At what pressure does the mean nearest-neighbour distance of Ni2Pd7Sn2Sb (P-3m1) come to 2.645 Å, within 0.003 Å? To find out, calculations were run with PET-MAD-S 1.6 in UPET 0.3.1. Calculations are available only at the settings 0, 4, 8 and 12 GPa.

The search begins at 0 GPa, where the result is 2.681 Å. The value so far is too high. Since pressure usually brings the atoms closer together, the next run used 4 GPa, which gave 2.661 Å. A straight line fitted to the previous two runs crosses the target at about 7.2 GPa. The next calculation uses the closest available setting, 8 GPa, and yields 2.643 Å. This is close enough to the target of 2.645 Å, and the search stops.